We want the share of Si replaced by Sn at which Si3N4 (P6_3/m) has a maximum zone-centre vibration frequency of 937.87 cm⁻¹, with a tolerance of 9.00 cm⁻¹. Each run is a PET-MAD-S 1.6 calculation in UPET 0.3.1. Runs can be done at 16.7, 66.7, 83.3 and 100 %, and at no other setting.

Run 1 is at 66.7 % and gives 954.67 cm⁻¹. The result is too high, and one point does not give a direction. A second run at 16.7 % gives 1096.28 cm⁻¹.

The direction was wrong, so the next setting is on the other side: 83.3 %. It gives 908.16 cm⁻¹. Settings 66.7 % and 83.3 % bracket the target of 937.87 cm⁻¹, yet both results lie outside the tolerance, and no setting exists between them. The best available result is therefore 954.67 cm⁻¹, obtained with 66.7 %. Drawing a straight line between the two results gives about 73 % as the point where the target would be reached.